Using LDA in VASP 6.6.1, we search for the pressure at which the mean nearest-neighbour distance of CrSb (NiAs type) equals 2.65 Å to within 0.01 Å. The only settings at which we can run the calculation are 0, 5, 10 and 15 GPa.

The search opens with a run at 15 GPa, which gives 2.56 Å. We know that pressure usually brings the atoms closer together. With the current value too low, this points us toward 10 GPa, and the run there gives 2.58 Å. The last step went in the right direction but not far enough, so we move further on, to 5 GPa. It gives 2.61 Å. A straight line through the last two runs reaches the target at about −1.7 GPa. The nearest available setting is 0 GPa, which gives 2.65 Å. The result therefore lies close enough to the target of 2.65 Å, and we stop after four runs.